# Selection of a crystal with a target Grüneisen parameter from crystals that contain sulfur

The question is which of 11 crystals that contain sulfur has a Grüneisen parameter of 1.4, within 0.1. Candidates were calculated one after another with PBEsol using VASP. The candidates are listed below together with their Debye temperature, as determined in earlier calculations.

| candidate | elastic Debye temperature (K) |
|---|---|
| Cd4Te3S (Cm) | 166.9 |
| Zn2CdSe2S (I-4m2) | 251.4 |
| Y2Tl2TeS3 (Cm) | 220.2 |
| GeS2 (I-42d) | 241.6 |
| MgCd2S3 (P3m1) | 245.1 |
| PtSnS4 (P2/m) | 249.3 |
| ZnHgS2 (P3m1) | 226.3 |
| RuAsS (P2_1/c) | 516.2 |
| K4Li4TeS3 (I4mm) | 298.3 |
| Ca3MgS4 (Pm-3m) | 480.0 |
| MgHgS2 (R3m) | 211.4 |

Among crystals that contain sulfur, a higher Debye temperature has been found in earlier results to go mostly with a larger Grüneisen parameter, and the choice of candidates was guided accordingly.

The first candidate is MgHgS2, whose Grüneisen parameter was calculated as 0.4.

This result is too low, so a candidate with a higher Debye temperature was taken next: Ca3MgS4, with a Debye temperature of 480.0 K. It gave 2.1.

This result is too high, so a candidate with a lower Debye temperature was taken next: K4Li4TeS3, with a Debye temperature of 298.3 K. It gave 1.4.

With this, the sought crystal was found after three runs in total.